Goal: find the biaxial strain in the (0001) plane that brings the density of CoIrMo2 (P3m1) to 13.169 g/cm³ within 0.010 g/cm³, using PBEsol calculations in VASP. The settings open to me are -0.5, 0, +0.5 and +1 %. Nothing in between can be run.

A first calculation at 0 % yields 13.260 g/cm³. It is known that stretching a crystal usually lowers its density. The value I have is too high, so I stepped to +0.5 % on the appropriate side and obtained 13.174 g/cm³. That meets the target within tolerance. I ended the search after two runs.